The target is a density of 6.147 g/cm³ for VReS4 (P-3m1), within 0.009 g/cm³, and the setting to find is the biaxial strain in the (0001) plane. The runs used PBE+D3(BJ) in VASP 6.6.1. We can only run the calculations at 0, +0.5, +1 and +1.5 %.

The first setting is 0 %. The result is 6.172 g/cm³. The value so far is too high. Since stretching a crystal usually lowers its density, the next run was +0.5 %, which gave 6.128 g/cm³. There is no setting that meets 6.147 g/cm³ within the tolerance. The results for the neighbouring settings 0 % and +0.5 % lie on either side of it, and neither is close enough. +0.5 % is the closer one, at 6.128 g/cm³. Joining the two results with a straight line gives about +0.28 % for the target.